At which strain along [11-20] under uniaxial stress does the volume per atom of Sr3MgNb2O9 (P-3m1) come to 13.23 Å³, within 0.01 Å³? This is determined from PBE calculations carried out in the unnamed plane-wave code. Calculations can be carried out only at -0.5, 0, +0.5 and +1 %.

A first calculation at +0.5 % gives 13.19 Å³.

The current value is too low. It is known that stretching a crystal usually gives it more volume. The search therefore moves to +1 %, which yields 13.23 Å³.

Since this is within the tolerance, the search terminates here, having required two runs.